The goal is a lattice parameter a of 5.17 Å, within 0.05 Å. The candidates are 8 crystals of space group I-42m that contain sulfur. We compute them one by one using MACE-MPA-0+D3(BJ) in MACE 0.3.16. Each candidate comes with a known mean atomic mass. The table shows these values.

| candidate | mean atomic mass (u) |
|---|---|
| Zn2SeS | 60.45 |
| Rb3NbS4 | 59.69 |
| SiGe3S8 | 41.87 |
| ZnGa2S4 | 47.58 |
| Si3GeS8 | 34.45 |
| Cu2ZnSnS4 | 54.93 |
| ZrHf2SnS8 | 68.62 |
| Cu2HgGeS4 | 66.07 |

Earlier results for crystals of space group I-42m that contain sulfur show a trend. Those with a higher mean atomic mass mostly have a larger lattice parameter a. We use this to guide the choice.

Take Cu2ZnSnS4 first. It gives 5.40 Å.

The value is above the target. Next comes a crystal with a lower mean atomic mass: SiGe3S8, at 41.87 u. Its result is 4.88 Å.

The last two results define a straight line. That line reaches the target near a mean atomic mass of 49.15 u. So we take ZnGa2S4, at 47.58 u, and get 5.19 Å.

That result falls inside the tolerance. The search ends here with this crystal, after three runs.